Question: which biaxial strain in the (001) plane brings the Fermi velocity of FeNi (P4/mmm) to 5.231 ×10⁵ m/s, within 0.020 ×10⁵ m/s? Method: r2SCAN in VASP. No setting other than -1, -0.5, 0, +0.5 and +1 % is open for a run.

The first calculation is done at 0 %. It gives 5.322 ×10⁵ m/s. The value is above the target. A second run at +1 % is needed to find the direction. It gives 5.121 ×10⁵ m/s. The last two points, joined by a straight line, meet the target at about +0.45 %. The closest setting on offer is +0.5 %. There the value is 5.230 ×10⁵ m/s. This is within the tolerance of the target. The search ends.